Locating the target formation energy in a screen of crystals of space group Cmcm

Using SevenNet-0 in SevenNet, we calculate the formation energy of 10 crystals of space group Cmcm one by one until one reaches −0.42 eV/atom within 0.10 eV/atom.

The table lists the mean nearest-neighbour distance of each candidate as obtained in earlier calculations.

| candidate | mean nearest-neighbour distance (Å) |
|---|---|
| CsSi | 3.07 |
| K2PbO3 | 2.30 |
| BaPIO2 | 2.36 |
| LaY2NbO7 | 2.12 |
| HfNi | 2.64 |
| Rb2PbO3 | 2.36 |
| MgSn2O5 | 2.05 |
| LiTaO3 | 1.92 |
| BaSrZrO4 | 2.23 |
| NaNbO3 | 2.11 |

The choice is guided by earlier results for crystals of space group Cmcm: there, a larger mean nearest-neighbour distance mostly means a higher formation energy.

Starting with LiTaO3, we obtain a formation energy of −2.60 eV/atom. Below target. The next candidate, HfNi, has a larger mean nearest-neighbour distance of 2.64 Å and gives −0.53 eV/atom. Since the value is too low, we pick CsSi, whose mean nearest-neighbour distance is larger at 3.07 Å. The result is 0.02 eV/atom. The search has ended without a match. The results so far and the search rule put the wanted mean nearest-neighbour distance between 2.64 Å and 3.07 Å, but no untried candidate falls in that range. The closest result came from HfNi, with −0.53 eV/atom.